### Dependence of the lattice parameter a of AlGa3O6 (Cm) on the pressure and choice of a working point

At which pressure does the lattice parameter a of AlGa3O6 (Cm) reach 11.97 Å, within 0.02 Å? This is answered by calculations with PBEsol in VASP 6.6.1. We can perform runs at 0, 3, 6, 9 and 12 GPa, but at no other settings.

Run 1 is made at 0 GPa. It gives 12.15 Å. So far the result is too high. It is known that pressure usually shortens the lattice parameters. The search therefore continues with 3 GPa, and the calculation returns 12.06 Å. From the last two results a linear estimate of 6.0 GPa follows. The nearest available setting to this is 6 GPa, which gives 11.96 Å. The deviation from the target is now within the tolerance. The search therefore ends after three runs.

All runs of this procedure are summarised in the following table, in chronological order.

| pressure (GPa) | a (Å) |
|---|---|
| 0 | 12.15 |
| 3 | 12.06 |
| 6 | 11.96 |